The aim is to find, among 12 sheets that contain vanadium, one with a work function of 5.46 eV, within 0.03 eV. Candidates are calculated one after another with PBEsol in SIESTA. The mean nearest-neighbour distance of each candidate is known from earlier calculations:

\begin{tabular}{lr}
\hline
candidate & mean nearest-neighbour distance (Å) \\
\hline
VS2 & 2.35 \\
VSnSe4 & 2.55 \\
VClO & 2.08 \\
VCrI6 & 2.71 \\
HfVSe4 & 2.56 \\
VCrF6 & 1.92 \\
VSe2 & 2.48 \\
NbVS4 & 2.38 \\
VCrCl6 & 2.33 \\
VSeS & 2.40 \\
Hf2V2Se5S3 & 2.49 \\
VBr3 & 2.51 \\
\hline
\end{tabular}

Previous results for sheets that contain vanadium suggest a link: a larger mean nearest-neighbour distance mostly comes with a smaller work function. The choice of candidates follows this.

For a start, VS2 is taken. Its work function is 5.93 eV. The result is above the target. A crystal with a larger mean nearest-neighbour distance is next, VCrI6 at 2.71 Å, and it gives 5.09 eV. A straight line through the last two results reaches the target at a mean nearest-neighbour distance near 2.55 Å. Next is VSnSe4, closest at 2.55 Å, which gives 5.56 eV. The last two results, on a straight line, point to a mean nearest-neighbour distance of about 2.58 Å. Among those left, HfVSe4 is closest with 2.56 Å. Its result is 5.47 eV. That settles it: this is the crystal that was looked for.